The question is which of 10 crystals that contain lanthanum has an effective hole mass of 0.274 mₑ, within 0.060 mₑ. The effective hole mass is calculated for one candidate at a time with PBE in Quantum ESPRESSO 7.5.

Here are the values of band gap for the candidates, all from earlier calculations:

| candidate | band gap (eV) |
|---|---|
| La4Hf3TiO14 (R-3m) | 3.264 |
| LaScAl2O6 (I-42m) | 3.085 |
| LaSc2AlN4 (P2/m) | 0.365 |
| La2LuAlO6 (R-3) | 4.386 |
| LaPO4 (Cmcm) | 3.989 |
| Ba2LaNbSe6 (C2/m) | 0.422 |
| LaAgTeSe (P2_1/c) | 0.674 |
| La2LuAlO6 (Cm) | 3.236 |
| LaLu2YO6 (P4/mmm) | 2.078 |
| LaTa2AlO8 (P2) | 3.625 |

In earlier results for crystals that contain lanthanum, those with a larger band gap have mostly had a larger effective hole mass as well, and this guides the choice here. First up is La2LuAlO6 (R-3), with a result of 1.514 mₑ. That is too high, so the next candidate should have a band gap that is smaller: LaLu2YO6, with 2.078 eV. It gives 0.655 mₑ. A straight line through the last two results puts the target at a band gap of about 1.054 eV. Of the remaining candidates, LaAgTeSe comes closest at 0.674 eV, and it gives 0.280 mₑ. This crystal fits the requirement, so no further candidates need to be checked.